Which of the crystals that contain selenium has the desired band gap?

The task is to find, among 12 crystals that contain selenium, a crystal with a band gap of 0.383 eV, give or take 0.090 eV. Calculations with r2SCAN+D3(BJ), carried out in GPAW, are made for one candidate after another. The structures used here were not relaxed with the same method but had been relaxed beforehand with PBEsol.

The following table gives the known mean atomic mass of each candidate.

| candidate | structure | mean atomic mass (u) |
|---|---|---|
| Sr2TeSe | P4/mmm | 95.45 |
| SrCa3Se4 | Pm-3m | 65.47 |
| Be3Cd3Se5S | P3m1 | 65.93 |
| CdHgSeS | P3m1 | 106.01 |
| Mg3Cd3Se5S | P3m1 | 69.76 |
| CaSe | rock salt | 59.52 |
| Zn2HgSeS2 | P3m1 | 79.07 |
| SrMgSe2 | R-3m | 67.47 |
| Hg3SeS2 | I-4m2 | 124.14 |
| LiAsSe2 | Cc | 59.95 |
| Mg2Hg2Te3Se | Pm | 113.95 |
| AlInCu2Se4 | I-4 | 73.10 |

In earlier results for crystals that contain selenium, a higher mean atomic mass has mostly been accompanied by a smaller band gap. We use this trend to decide which of the candidates to examine. Our first calculation is for Zn2HgSeS2, and it returns a band gap of 1.087 eV. Being above the target, the result points toward a higher mean atomic mass, so we calculate CdHgSeS (106.01 u) and find 0.323 eV. This is within the tolerance around the target of 0.383 eV, so the crystal sought has been found.